Choosing the share of N replaced by O for a set lattice parameter b in TaMoN2 (Pmm2)

Wanted is the share of N replaced by O at which the lattice parameter b of TaMoN2 (Pmm2) comes to 2.901 Å, give or take 0.001 Å. The answer comes from calculations with PET-OMAD-S in UPET. Runs are possible only at 0, 6.25, 12.5 and 25 %.

The search begins at 25 %, which gives 2.883 Å. At the extreme setting of the first run, the value is too low. This leaves settings on one side only. The search moves to 6.25 %. It gives 2.897 Å.

Joined by a straight line, the last two runs reach the target at about 0.9 %. So the next run is at 0 %, the nearest setting available. It gives 2.901 Å. This meets the target of 2.901 Å. The search took three runs.